Using PBEsol in the unnamed plane-wave code, we calculate the density of 9 crystals of space group C2/m one at a time until one comes to 7.3 g/cm³, within 0.2 g/cm³. The table below lists the known mean atomic mass of each candidate.

```
candidate	mean atomic mass (u)
FeCo2Ni3	58.3
Mg5CdS6	35.5
Zn6Se5S	68.3
Y2ScInN4	49.2
YS2	51.0
Nb5V2	80.9
HfCoNiSi2	70.5
In2Ge2O7	44.3
VWSn2S8	60.7
```

Among crystals of space group C2/m, a higher mean atomic mass has mostly gone together with a higher density in earlier results. This helps us decide which candidate to try.

1. The first candidate is HfCoNiSi2, and its density comes out as 8.9 g/cm³.
2. That is too high, so next comes a crystal with a lower mean atomic mass: VWSn2S8, whose mean atomic mass is 60.7 u. It gives 4.7 g/cm³.
3. The straight line through the last two results meets the target at a mean atomic mass of about 66.8 u, so Zn6Se5S, with 68.3 u, comes next. It gives 6.3 g/cm³.

After three runs, the search stops without finding the crystal. The rule behind the search places its mean atomic mass between 68.3 u and 70.5 u, and no candidate left untried has a value there. The nearest we came was Zn6Se5S, with 6.3 g/cm³.